Searching gallium vacancies in crystals that contain arsenic for a target defect formation energy

Among 17 gallium vacancies in crystals that contain arsenic, we look for one with a defect formation energy of 2.315 eV, within 0.090 eV. Each candidate is calculated in turn with PBEsol in VASP.

Previous calculations supply the following values of maximum shift of a host atom:

```json
[
  {"candidate": "Ga3In2As4P", "crystal structure": "R3m", "defect": "Ga vacancy (site 1 of 3), cell of 29 atoms", "max. shift of a host atom (Å)": 0.31},
  {"candidate": "Ga5InAs6", "crystal structure": "P31m", "defect": "Ga vacancy (site 2 of 2), cell of 35 atoms", "max. shift of a host atom (Å)": 0.33},
  {"candidate": "Al2Ga2SbAs3", "crystal structure": "R3m", "defect": "Ga vacancy (next to 4 As), cell of 31 atoms", "max. shift of a host atom (Å)": 0.23},
  {"candidate": "AlGa2Sb2As", "crystal structure": "Imm2", "defect": "Ga vacancy (next to 2 As and 2 Sb), cell of 29 atoms", "max. shift of a host atom (Å)": 0.49},
  {"candidate": "AlGaAsP", "crystal structure": "Pmm2", "defect": "Ga vacancy, cell of 31 atoms", "max. shift of a host atom (Å)": 0.27},
  {"candidate": "Ga2In2As3P", "crystal structure": "R3m", "defect": "Ga vacancy (next to 3 As and 1 P), cell of 31 atoms", "max. shift of a host atom (Å)": 0.45},
  {"candidate": "Al4Ga2As3N3", "crystal structure": "P3m1", "defect": "Ga vacancy (4-fold site), cell of 35 atoms", "max. shift of a host atom (Å)": 0.43},
  {"candidate": "Ga6Sb5As", "crystal structure": "Pm", "defect": "Ga vacancy (site 2 of 6), cell of 23 atoms", "max. shift of a host atom (Å)": 0.40},
  {"candidate": "Ga3AsP2", "crystal structure": "P-4m2", "defect": "Ga vacancy (site 3 of 4), cell of 23 atoms", "max. shift of a host atom (Å)": 0.14},
  {"candidate": "AlGa2InAsP3", "crystal structure": "Pm", "defect": "Ga vacancy (next to 4 P), cell of 31 atoms", "max. shift of a host atom (Å)": 0.43},
  {"candidate": "Ga3InAs2P2", "crystal structure": "Pmm2", "defect": "Ga vacancy (next to 2 As and 2 P), +1% biaxial strain in the (001) plane, cell of 31 atoms", "max. shift of a host atom (Å)": 0.24},
  {"candidate": "Ga4Sb3As", "crystal structure": "R3m", "defect": "Ga vacancy (site 3 of 4), cell of 31 atoms", "max. shift of a host atom (Å)": 0.40},
  {"candidate": "Al2Ga5As7", "crystal structure": "R3m", "defect": "Ga vacancy (site 4 of 5), cell of 41 atoms", "max. shift of a host atom (Å)": 0.31},
  {"candidate": "Ga3Sb2As", "crystal structure": "I-4m2", "defect": "Ga vacancy (next to 4 Sb), cell of 29 atoms", "max. shift of a host atom (Å)": 0.43},
  {"candidate": "AlGa4Sb3As2", "crystal structure": "R3m", "defect": "Ga vacancy (site 1 of 4), cell of 29 atoms", "max. shift of a host atom (Å)": 0.59},
  {"candidate": "GaAl3As4", "crystal structure": "Cm", "defect": "Ga vacancy, cell of 31 atoms", "max. shift of a host atom (Å)": 0.27},
  {"candidate": "Ga3In4Sb3As4", "crystal structure": "Cm", "defect": "Ga vacancy (site 2 of 3), cell of 27 atoms", "max. shift of a host atom (Å)": 0.64}
]
```

Within gallium vacancies in crystals that contain arsenic, earlier results link a larger maximum shift of a host atom to a lower defect formation energy in most cases. This points the search to the next candidate. We begin with the Ga vacancy in Ga2In2As3P. Its defect formation energy comes out as 3.300 eV. Since the value exceeds the target, the Ga vacancy in AlGa4Sb3As2 follows, with a larger maximum shift of a host atom of 0.59 Å. It yields 2.680 eV. The result is above the target. We turn to the Ga vacancy in Ga3In4Sb3As4, whose maximum shift of a host atom is larger at 0.64 Å, and obtain 2.377 eV. Its value matches the target of 2.315 eV within the tolerance, so this is the crystal the search looked for.